My aim is a crystal among 15 crystals that contain lithium with a band gap of 3.6 eV, give or take 0.1 eV. I run r2SCAN calculations in VASP 6.6.1 for one candidate after another. All structures were relaxed beforehand with PBEsol, and I kept them fixed for the calculations reported here. The following table lists the known mean atomic mass for each candidate.

```json
[
  {"candidate": "Li5BiO (F-43m)", "mean atomic mass (u)": 37.1},
  {"candidate": "Li2TaNbO6 (R-3)", "mean atomic mass (u)": 38.4},
  {"candidate": "Li4PC2N3 (Amm2)", "mean atomic mass (u)": 12.5},
  {"candidate": "LiSbTe2 (P-42_1m)", "mean atomic mass (u)": 96.0},
  {"candidate": "LiCoO2 (R-3m)", "mean atomic mass (u)": 24.5},
  {"candidate": "Ba5NaCaLiN2 (Amm2)", "mean atomic mass (u)": 78.5},
  {"candidate": "LiYAgP2 (Pmmm)", "mean atomic mass (u)": 53.1},
  {"candidate": "Li3P (P6_3/mmc)", "mean atomic mass (u)": 12.9},
  {"candidate": "LiScZr2O6 (I-42m)", "mean atomic mass (u)": 33.0},
  {"candidate": "Li6CoCl8 (Fm-3m)", "mean atomic mass (u)": 25.6},
  {"candidate": "LiZnPTeSe3 (P1)", "mean atomic mass (u)": 66.8},
  {"candidate": "Li4CuAsF3 (P6/mmm)", "mean atomic mass (u)": 24.8},
  {"candidate": "Li2WGeSe6 (R3)", "mean atomic mass (u)": 74.4},
  {"candidate": "Li2NbBiSe6 (P4/m)", "mean atomic mass (u)": 79.0},
  {"candidate": "Na3LiAl4O8 (C2)", "mean atomic mass (u)": 19.5}
]
```

For crystals that contain lithium, the band gap is mostly smaller where the mean atomic mass is higher, according to earlier results. This guided my choice.

1. The first candidate is Na3LiAl4O8, with a band gap of 4.6 eV.
2. The value is above the target. I therefore chose Li2TaNbO6, with its higher mean atomic mass of 38.4 u, and got 3.3 eV.
3. Drawing a straight line through the two latest results suggests a mean atomic mass of roughly 34.0 u. The closest remaining crystal is LiScZr2O6, at 33.0 u, which yields 3.6 eV.

I therefore ended the search here, since this is the crystal I set out to find.